Which of 8 crystals that contain mercury has an elastic constant C33 of 185 GPa, within a tolerance of 5 GPa? To answer this, the elastic constant C33 is computed for each candidate in turn with MACE-MPA-0 in MACE 0.3.16. Previous calculations have established the mean nearest-neighbour distance of each candidate, and these values are summarized in the table.

\begin{tabular}{lr}
\hline
candidate & mean nearest-neighbour distance (Å) \\
\hline
Zr4CoHg (I422) & 2.81 \\
MgHg4S5 (I-4m2) & 2.56 \\
ZrHgN2 (R-3m) & 2.32 \\
CeIn3Hg2Rh (P-4m2) & 2.91 \\
HgSn3Se4 (R-3m) & 2.96 \\
MgHgO2 (P3m1) & 2.08 \\
MgHgS2 (R3m) & 2.50 \\
Mn6ZnHgCN (P4/mmm) & 2.11 \\
\hline
\end{tabular}

In crystals that contain mercury, a larger mean nearest-neighbour distance has usually been associated with a lower elastic constant C33. This observation, limited to crystals that contain mercury, guides the order in which candidates are examined.

The initial candidate, MgHg4S5, gives a value of 59 GPa. This result is too low, so a crystal with a smaller mean nearest-neighbour distance is taken next: MgHgO2, whose mean nearest-neighbour distance is 2.08 Å. It gives 193 GPa. A linear estimate based on the last two calculations gives a mean nearest-neighbour distance of approximately 2.11 Å. The search continues with Mn6ZnHgCN, whose mean nearest-neighbour distance of 2.11 Å is the nearest available, and obtains 224 GPa. The calculation for Mn6ZnHgCN departs from the target rather than approaching it. This indicates that other factors besides the mean nearest-neighbour distance play a part. The search goes on. Since the value exceeds the target, the search turns to a crystal with a larger mean nearest-neighbour distance, namely ZrHgN2 (2.32 Å). The result is 187 GPa. This crystal is therefore the one sought, and the search concludes.